Calculations with PBEsol in VASP 6.6.1 were run on one candidate at a time to find which of 10 films with (110) faces had an electron affinity of 4.1 eV, within 0.1 eV.

The following values of band gap, one per candidate, came from earlier calculations.

\begin{tabular}{lrrr}
\hline
candidate & crystal structure & film & band gap (eV) \\
\hline
VGaS4(110) & Cmcm & 5.6 Å & 0.89 \\
ScAlN2(110) & P4/mmm & 4.3 Å & 1.07 \\
SiO2(110) & I-42d & 5.3 Å & 4.10 \\
BeSnP2(110) & I-42d & 3.8 Å & 0.96 \\
Pb5TeS4(110) & I4/m & 6.7 Å & 0.79 \\
CsBr(110) & CsCl type & 12.0 Å & 3.96 \\
HgSe(110) & zinc blende & 13.0 Å & 0.22 \\
MgO(110) & – & 12 Å, Mg at the surface & 2.13 \\
AlP(110) & zinc blende & 15.5 Å & 1.12 \\
GaAs(110) & zinc blende & 18.1 Å & 0.76 \\
\hline
\end{tabular}

In earlier results for films with (110) faces, a smaller electron affinity was mostly found where the band gap was larger. This trend guided the search.

1. ScAlN2(110) was calculated first and gave 2.5 eV.
2. The value was too low. The search moved to a smaller band gap with GaAs(110) (0.76 eV), which gave 4.1 eV.

Its result lay close enough to the target of 4.1 eV, so this was the crystal that was looked for.